Pressure required for a given volume per atom of KScAg4O4 (I-4m2)

Target: a volume per atom of 12.92 Å³ for KScAg4O4 (I-4m2), within 0.10 Å³. Variable: pressure. Method: r2SCAN in VASP. The settings at which a run can be performed are 0, 5, 10 and 20 GPa, and no intermediate values are available.

A first calculation at 0 GPa gives 15.48 Å³. So far the result is too high. It is known that pressure lowers the volume per atom. The next setting is therefore 10 GPa, and it yields 13.82 Å³. Fitting a straight line to the last two results puts the target near 15.4 GPa. The run is made at 20 GPa, the nearest available setting, and gives 12.88 Å³. The result matches 12.92 Å³ within the tolerance. The search ends here.